The target is a band gap of 2.22 eV, with a tolerance of 0.10 eV. We compute candidates from 12 crystals of four elements one after the other, using PBE in Quantum ESPRESSO. The table below lists the formation energy of each candidate from earlier calculations.

| candidate | formation energy (eV/atom) |
|---|---|
| KNi2PBr (I4mm) | -0.4853 |
| AlIn3Sb3As (Pmmm) | 0.0103 |
| ZrHf2TiO8 (P-42m) | -3.3538 |
| LiFePd2O4 (C2/m) | -0.9867 |
| AlGa2SbP2 (I-4m2) | -0.3434 |
| ScGaInN3 (Cm) | -0.6511 |
| Ba2SrZr3O9 (Pmm2) | -3.2447 |
| TaNbAg2O6 (C2/c) | -1.9351 |
| Ga6As4PN (Cm) | -0.2408 |
| ZnCd4HgS6 (Cm) | -0.5747 |
| CaZnCdS3 (P3m1) | -1.0563 |
| HfTiPb2O6 (Fm-3m) | -2.4065 |

Among crystals of four elements, a higher formation energy has mostly gone together with a smaller band gap in earlier results, and the search makes use of this.

For ZnCd4HgS6, the first candidate, we obtain a band gap of 0.76 eV.

Since the result is too low, we go to a lower formation energy: TaNbAg2O6, at -1.9351 eV/atom, gives 2.22 eV.

This crystal matches the target of 2.22 eV, and the search stops after two runs.